### Finding the pressure at which Al2GaSb3 (P3m1) reaches a target band gap

We look for the pressure at which Al2GaSb3 (P3m1) has a band gap of 0.56 eV. A difference of 0.01 eV is allowed. The runs use PBEsol in VASP 6.6.1. The choice is limited to 0, 1, 2, 3 and 4 GPa. A run at a setting in between is not possible.

The first run, at 3 GPa, gives 0.69 eV. This is too high. One run does not show which way to go, so we try 1 GPa. It gives 0.56 eV. The value matches 0.56 eV within the tolerance, and no further run is needed.